This search looked among 10 films with (110) faces that contain oxygen for one with an ionisation energy of 7.738 eV, within 0.100 eV. Candidates were calculated one after another using LAK in VASP. The crystal structures had been relaxed with PBE before these calculations. The band gap of each candidate was known from earlier calculations and is listed below.

| candidate | crystal structure | film | band gap (eV) |
|---|---|---|---|
| Mg2SO(110) | P4/mmm | 19.4 Å | 3.87 |
| NbNO(110) | I4_1md | 7.0 Å | 2.22 |
| Na6HgPb2O6(110) | – | 7 Å, Pb at the surface | 1.45 |
| TaAlO4(110) | C2/m | 3.6 Å | 4.73 |
| GdVO4(110) | I4_1/amd | 10.3 Å | 3.10 |
| Na2HgO2(110) | – | 7 Å, Hg at the surface | 2.36 |
| Y2Si2SeO6(110) | – | 11 Å, Se at the surface | 4.37 |
| MgO(110) | rock salt | 4.5 Å | 1.68 |
| Y2Si2O7(110) | – | 11 Å, O at the surface | 4.61 |
| NaLaO2(110) | I4_1/amd | 10.2 Å | 2.25 |

The choice of the next candidate was guided by earlier results for films with (110) faces that contain oxygen: in these, a larger band gap was mostly found together with a higher ionisation energy.

The search started from Y2Si2SeO6(110), which gave 6.819 eV. The value fell short of the target, so the search moved to a larger band gap, taking TaAlO4(110) (4.73 eV). It gave 7.677 eV. This crystal met the target of 7.738 eV and was therefore the one sought.